We look for the pressure at which YAlIn2N4 (I4/mmm) has a lattice parameter a of 4.6541 Å (to within 0.0040 Å), using r2SCAN in the unnamed plane-wave code. Runs can be performed at 0, 2, 4 and 8 GPa, but not at any intermediate setting.

At 0 GPa, the first result is 4.6922 Å. Because pressure usually shortens the lattice parameters, a value that is too high points toward 4 GPa. That run gives 4.6537 Å. This matches the target of 4.6541 Å within the tolerance, so the search ends. Between the calculated points, a value of exactly 4.6541 Å corresponds to about 3.96 GPa.